Which of 8 crystals with the rutile structure that contain oxygen has an elastic constant C11 of 319.8 GPa, within 6.0 GPa? We calculated the elastic constant C11 one candidate at a time with PET-MAD-S 1.6 in UPET.

From earlier calculations, the candidates have the following values of volume per atom.

```
candidate,volume per atom (Å³)
TiO2,10.399
NbO2,11.792
HfO2,12.526
GeO2,9.311
SiO2,7.795
SnO2,12.083
RuO2,10.400
WO2,10.995
```

Since crystals with the rutile structure that contain oxygen with a larger volume per atom have mostly shown a lower elastic constant C11 in earlier results, the candidates are chosen with this in mind. The search began with RuO2, with a result of 292.3 GPa. Since the result is too low, we chose GeO2, whose volume per atom is smaller at 9.311 Å³, and obtained 318.8 GPa. The target, 319.8 GPa, is thus matched within the tolerance, and the search ends with this crystal after two runs.